# Finding the biaxial strain in the (0001) plane that gives Si3Ge7 (R3m) its target minimum direct gap

We want the biaxial strain in the (0001) plane at which the minimum direct gap of Si3Ge7 (R3m) comes to 1.29 eV, give or take 0.03 eV. Calculations with HSE06 in VASP 6.6.1 should tell us. The geometries were taken as relaxed with PBEsol, a different method from the one used for these results. The choice is restricted to the settings we can actually run, which are -3, -1.5, 0 and +1.5 %.

The first run, at 0 %, gives 1.11 eV. This falls short of the target, but from one run the direction is unclear. A run at −3 % gives 1.35 eV.

Between −3 % and 0 % is where the target must be, so −1.5 % is next. That run gives 1.28 eV. That result is within the tolerance, which wraps up the search after three runs. Exactly 1.29 eV would fall at about −1.71 %, going by interpolation between the runs.